The aim is to find which of 8 crystals that contain gallium has a minimum direct gap of 2.64 eV, within 0.07 eV. The minimum direct gap is calculated with vdW-DF in SIESTA, one candidate at a time. The crystal structures were relaxed beforehand with PBE. The mean atomic mass of each candidate is already known:

| candidate | mean atomic mass (u) |
|---|---|
| GaInO3 (R-3c) | 46.5 |
| AlGa4As5 (Cm) | 68.0 |
| AlGaO3 (C2/m) | 28.9 |
| GaN (zinc blende) | 41.9 |
| Al5Ga2InN8 (P-42m) | 31.3 |
| Al5Ga2AsN8 (P-42m) | 28.8 |
| AgGaS2 (I-42d) | 60.4 |
| Ga2AsP (Cm) | 61.3 |

For crystals that contain gallium, earlier results show that a higher mean atomic mass mostly goes with a smaller minimum direct gap, and the choice of candidates follows this. First, AlGaO3 is calculated: 3.20 eV. This is too high, so a crystal with a higher mean atomic mass is next: GaN, at 41.9 u. It gives 1.76 eV. A linear estimate from the last two results gives a mean atomic mass of about 34.0 u. The closest remaining candidate, Al5Ga2InN8 at 31.3 u, yields 2.68 eV. The result is within tolerance, and the search ends with this crystal after three runs.